We look for the pressure at which Sr2HfRuO6 (P4/mmm) has a mean nearest-neighbour distance of 2.1552 Å. A result within 0.0020 Å of this counts as a match. All runs use PBE in VASP. It helps to know from the start that runs are possible only at 0, 2.5, 5 and 10 GPa and at no setting in between.

To start, we run the calculation at 0 GPa. It gives 2.1743 Å.

The value so far is too high. We know that pressure usually brings the atoms closer together, so the next setting should lie on the side this points to. We try 5 GPa, which gives 2.1543 Å. This is within the tolerance, so we stop. In total the search needed two runs.